Among 9 crystals of four elements, the task is to find one with a formation energy of -0.2193 eV/atom, within 0.0400 eV/atom. The formation energy is calculated with PBEsol in the unnamed code, one candidate at a time.

For each candidate, the mean nearest-neighbour distance has been calculated before. These values are collected in the table below.

| candidate | mean nearest-neighbour distance (Å) |
|---|---|
| CoIrSiGe (P2_1) | 2.354 |
| TiTaAl5W (P4/mmm) | 2.754 |
| CuPtIrRu (P3m1) | 2.618 |
| Pd2Ru2SiGe (P-6m2) | 2.499 |
| ZrMo3CN3 (Amm2) | 2.125 |
| LaTbFe3Co (R3m) | 2.652 |
| ZrV2CN2 (P3m1) | 2.099 |
| Ni3RuSiGe3 (Pm) | 2.346 |
| Cd4SiGeO8 (I-4) | 1.847 |

Earlier results for crystals of four elements show that those with a larger mean nearest-neighbour distance mostly have a higher formation energy. This guides the choice of candidates.

We start with LaTbFe3Co, which gives -0.0250 eV/atom.

That is too high. A candidate with a smaller mean nearest-neighbour distance is needed, so Pd2Ru2SiGe (2.499 Å) comes next and gives -0.2197 eV/atom.

With this result, the search for a crystal near -0.2193 eV/atom is complete.